# Finding the biaxial strain in the (001) plane at which CsAgAuCl3 (Ama2) has the required volume per atom

The aim is to find the biaxial strain in the (001) plane at which the volume per atom of CsAgAuCl3 (Ama2) comes to 36.993 Å³, within 0.090 Å³, using MACE-MPA-0 calculations in MACE 0.3.16. The accessible settings are limited to 0, +1.2, +2.4 and +3.6 %, and no intermediate values can be run.

The first run, at 0 %, gives 35.853 Å³. So far the result is too low, and stretching a crystal usually gives it more volume. This points to +1.2 % as the next setting, which yields 36.434 Å³.

Using a straight line through the last two runs, the estimate is about +2.4 %. The nearest setting, +2.4 %, yields 36.992 Å³. Here the result falls within the tolerance, which concludes the search.